This search covers 12 crystals that contain ruthenium. The target is a formation energy of -2.5348 eV/atom, within 0.0800 eV/atom, calculated with PBEsol in VASP for one candidate at a time.

The mean atomic mass is already known for each candidate and is listed below.

```
candidate    structure  mean atomic mass (u)
NiRuGe2         Pmn2_1                    76
Ni3Pd2PtRu2       Pmm2                    98
CrInCuRu          P4mm                    83
CoRu2Sn       P4_2/mmc                    95
Ni3PtRu3Ge4       P3m1                    88
Ru2Pb3           P-4c2                   165
KLaHfRuO6        F-43m                    55
NiRhRu            I4mm                    88
AgPt2Ru           P3m1                   150
VRuO4             Cmmm                    36
Ta2PtRu         I4/mmm                   165
Co2PtRuSi8        P2/m                    53
```

Within crystals that contain ruthenium, earlier data show that crystals with a higher mean atomic mass mostly also have a higher formation energy. This is used to direct the search.

1. Starting with Ta2PtRu, the result is -0.4802 eV/atom.
2. As the value is above the target, KLaHfRuO6 is tried next, having a lower mean atomic mass (55 u). It yields -2.5555 eV/atom.

The crystal therefore meets the requirement, and the search stops after two runs.